At what pressure does the lattice parameter a of CdGeAsN (P3m1) come to 3.732 Å, within 0.004 Å? Calculations with SevenNet-0 in SevenNet 0.13.0 answer this. The runs are restricted to 0, 1, 2 and 3 GPa.

Initially, at 1 GPa, the value is 3.758 Å. The value so far is too high. Since pressure usually shortens the lattice parameters, the next run uses 2 GPa, which gives 3.733 Å. The target of 3.732 Å is thus met within the tolerance.